## The strain along [001] under uniaxial stress at which Nb2O5 (C2/m) reaches the wanted refractive index

In this part we want to find the strain along [001] under uniaxial stress at which the refractive index of Nb2O5 (C2/m) reaches 2.20, within 0.01. To answer this we ran calculations with r2SCAN in the unnamed code. Our choice was restricted to the settings we could actually run, which were -3, -2, -1 and 0 %.

The first run, at -3 %, gives 2.26.

The value from the first run, at the extreme setting, was too high. With only one direction left to go, we moved on to -1 %. This run gave 2.20. The result at -1 %, 2.20, is within the tolerance, so -1 % is our answer. The search took two runs.